This search targets a lattice parameter c of 9.683 Å, within 0.030 Å, for Ge4TeSe3 (R3m). The variable is the pressure, and PBEsol calculations in GPAW 26.7.0 supply each value. We restrict the runs to 0, 2, 4 and 8 GPa, and no intermediate settings are computed.

A first run at 0 GPa returns 10.042 Å.

The search now has a value that is too high. Because pressure usually shortens the lattice parameters, it turns to 4 GPa, and this run produces 9.686 Å. This meets the target of 9.683 Å within the tolerance, so no further runs are needed.